## Share of Ti replaced by Ge needed to reach a target formation energy in TiO2 (P6_222)

The task is to find the share of Ti replaced by Ge at which TiO2 (P6_222) has a formation energy of -2.0541 eV/atom, to within 0.0700 eV/atom. The calculations use PBEsol in GPAW. For this question, results exist at 0, 33.3, 66.7 and 100 % only.

A first calculation at 100 % yields -1.5474 eV/atom. The search began at one boundary of the settings, where the value proved too high. Moving to the only side left, it tries 66.7 % and finds -2.0445 eV/atom. This is within the tolerance, so the search ends here.